Which of these 15 crystals that contain tungsten reaches a Young's modulus of 160 GPa, within 20 GPa? Candidates are calculated singly with PET-MAD-S 1.6 in UPET.

Start from volume per atom, known for each candidate from earlier calculations.

| candidate | structure | volume per atom (Å³) |
|---|---|---|
| AlInCu2W4O16 | C2 | 11.1 |
| Ta5W3 | P2/m | 17.1 |
| VW2CN2 | Cm | 9.8 |
| W6Mo | C2/m | 15.9 |
| WSiC2 | P6_3mc | 11.4 |
| TiCu4W3 | I4mm | 14.0 |
| TaW | Imma | 16.9 |
| WSe3 | P6/mmm | 31.2 |
| ReWS6 | P4/mmm | 25.0 |
| Nb2WGe6 | C222 | 15.7 |
| TiWN2 | Pmm2 | 9.9 |
| Ti2WSnS8 | C2/m | 20.5 |
| HfTiW2O8 | Cmmm | 11.3 |
| ZrHfTiWSi8 | P2 | 14.9 |
| Ta2NbWO8 | P2/m | 11.6 |

Earlier results for crystals that contain tungsten show that a larger volume per atom mostly goes with a lower Young's modulus. This guides the choice. First, ZrHfTiWSi8. Its Young's modulus comes out as 252 GPa. Too high, so the next pick has a larger volume per atom: Ti2WSnS8, 20.5 Å³, giving 71 GPa. By a straight line through the last two points, the target needs a volume per atom near 17.7 Å³. Ta5W3, with 17.1 Å³, is closest among the rest and yields 150 GPa. This is the one looked for. It agrees with 160 GPa within the tolerance.